The question here is at which biaxial strain in the (001) plane the strain normal to the plane of MnGaNi2 (Heusler) reaches 1.56 %, within 0.20 %. We answer it with PET-OMat-S calculations in UPET. The settings available for a run are -1, -0.5, +0.5 and +1 %, and nothing in between.

We start at +1 % and get −2.11 %. The current result is too low. It is known that a crystal that is stretched in a plane usually gets thinner across it, so the search continues with +0.5 %. This gives −1.09 %. From the last two runs, a linear estimate lands at about −0.80 %. The closest setting we have is −1 %. There the value is 2.31 %. A straight line through the last two runs reaches the target at about −0.67 %. The nearest available setting is −0.5 %, which gives 1.15 %. Neither −1 % nor −0.5 % gives a result within the tolerance, although the target 1.56 % lies between them and no setting sits in between. We report −0.5 % as the closest, with 1.15 %. Drawing a straight line between the two results suggests the target would be reached near −0.68 %.